# Adjustment of strain along [0001] under uniaxial stress to obtain a prescribed volume per atom for Li2NbBiO6 (R-3)

For Li2NbBiO6 (R-3), the strain along [0001] under uniaxial stress is varied until the volume per atom comes within 0.01 Å³ of 11.17 Å³, with each setting calculated in UPET at the PET-OMAD-S level. Calculations can be performed only at -1.5, 0, +1.5 and +3 %.

The first run is made at 0 % and gives 11.21 Å³. The value obtained so far is too high. Since stretching a crystal usually gives it more volume, the next run is made with -1.5 %, which gives 11.17 Å³. At -1.5 %, the calculated value of 11.17 Å³ is sufficiently close to the target, so no further runs are needed.